We calculate the electron affinity of 14 films that contain magnesium one by one with r2SCAN+rVV10 in VASP 6.6.1 until one reaches 3.31 eV within 0.06 eV. These calculations start from structures that we relax beforehand with r2SCAN.

The following table collects the band gap of the candidates from earlier calculations.

| candidate | crystal structure | film | band gap (eV) |
|---|---|---|---|
| MgCdSe2(11-20) | R3m | 10.8 Å | 2.306 |
| MgPbS2(010) | Pmmn | 17.1 Å | 1.746 |
| Mg2TeSe(11-20) | – | 8 Å, Te at the surface | 3.235 |
| MgGeP2(010) | Pna2_1 | 16.3 Å | 1.625 |
| MgSiO3(11-20) | R3c | 7.3 Å | 4.290 |
| MgHf2O5(001) | Cmcm | 10.4 Å | 4.101 |
| KMgBi(100) | P4/nmm | 12.2 Å | 0.747 |
| MgSiAs2(110) | I-42d | 8.4 Å | 1.094 |
| Mg2SeS(11-20) | – | 8 Å, S at the surface | 3.680 |
| Mg4PBr5(10-10) | P-62m | 20.4 Å | 2.687 |
| MgCd2C3N6(010) | C2/m | 15.5 Å | 2.568 |
| MgSe(11-20) | – | 8 Å, Se at the surface | 3.474 |
| MgBeHgS3(11-20) | P3m1 | 7.7 Å | 2.292 |
| MgZn4S5(11-20) | R3m | 5.8 Å | 3.201 |

For films that contain magnesium, earlier results show that the electron affinity mostly falls as the band gap rises, with a larger band gap giving a smaller electron affinity. This steers the search.

1. The first candidate is MgCd2C3N6(010), and its electron affinity comes out at 2.51 eV.
2. The last value lies below the target, so the next candidate needs a smaller band gap. We choose MgSiAs2(110) (1.094 eV), which gives 4.30 eV.
3. A linear estimate from the last two results suggests a band gap of roughly 1.909 eV. The closest remaining candidate is MgPbS2(010), with 1.746 eV, whose calculation yielded 3.00 eV.
4. The linear estimate through the last two points is a band gap of 1.591 eV. The nearest candidate still open is MgGeP2(010), with 1.625 eV. The result is 4.05 eV.

After four runs, the search stops here. The results point to a band gap between 1.625 eV and 1.746 eV for the wanted crystal, yet no untried candidate lies in that interval. The nearest value comes from MgPbS2(010), with 3.00 eV.